Which of 10 crystals of the Cu3Au type has a Debye temperature of 192 K, within 10 K? The Debye temperature is calculated for one candidate at a time, with r2SCAN in the unnamed code.

For each candidate, the mean nearest-neighbour distance is already known from earlier calculations. The values are:

```
candidate,mean nearest-neighbour distance (Å)
AlPt3,2.7501
Cd3Ni,2.9162
Cu3Ag,2.6351
VRu3,2.6694
NiW3,2.7414
ThPt3,2.9818
Ni3Pd,2.5510
InAg3,2.9615
Ti3Au,2.8664
RhRu3,2.6771
```

Guide for this search: among crystals of the Cu3Au type, those with a larger mean nearest-neighbour distance mostly have a lower Debye temperature. This comes from earlier results.

Starting candidate: Cu3Ag, with 322 K. The result is above the target. NiW3 has a larger mean nearest-neighbour distance (2.7414 Å) and is tried next. It gives 299 K. Too high. So the next pick has a larger mean nearest-neighbour distance. Ti3Au, with 2.8664 Å, gives 220 K. Linear estimate: mean nearest-neighbour distance about 2.9107 Å. Closest left: Cd3Ni, at 2.9162 Å. Value: 226 K. The result for Cd3Ni moved away from the target, against the rule of thumb. The mean nearest-neighbour distance is not all that counts. The search goes on. Being too high, the result points towards a larger mean nearest-neighbour distance. The choice falls on InAg3 (2.9615 Å), which gives 193 K. This is the crystal the search was for. The search ends.